**Adjusting biaxial strain in the (0001) plane to reach a set mean nearest-neighbour distance for Bi6TeSe5 (P3m1)**

Question: at which biaxial strain in the (0001) plane does the mean nearest-neighbour distance of Bi6TeSe5 (P3m1) reach 2.9580 Å, within 0.0010 Å? Answered by calculations with PBE+D3(BJ) in VASP. The calculations can be done at -1, 0, +1 and +2 % and at no other settings.

The first calculation, at +2 %, yields 2.9830 Å. Value too high at this point. Because stretching a crystal usually moves its atoms apart, the correction points toward +1 %. Run at +1 %: 2.9745 Å. A straight line through the last two runs reaches the target at about -0.9 %. Nearest available setting -1 %: 2.9580 Å. The target was 2.9580 Å, and this result is within tolerance. Done.